**Step by step: reaching a chosen strain normal to the plane in Ta2SbAsO8 (P1) by changing the biaxial strain in the (001) plane**

Using PBEsol in SIESTA, we calculate the strain normal to the plane of Ta2SbAsO8 (P1) at several settings of the biaxial strain in the (001) plane, looking for the one that gives −0.922 % within 0.100 %. Runs are available at -1.5, -0.75, +0.75 and +1.5 % and at no other settings.

We start at −1.5 % and get 1.093 %. A value that is too high can be corrected with some basic physics: a crystal that is stretched in a plane usually gets thinner across it. So we move to −0.75 %. This gives 0.530 %.

The straight line through our last two points crosses the target near +1.18 %. Running at +1.5 %, the closest setting, gives −0.963 %. That result is close enough to −0.922 %, and we can stop.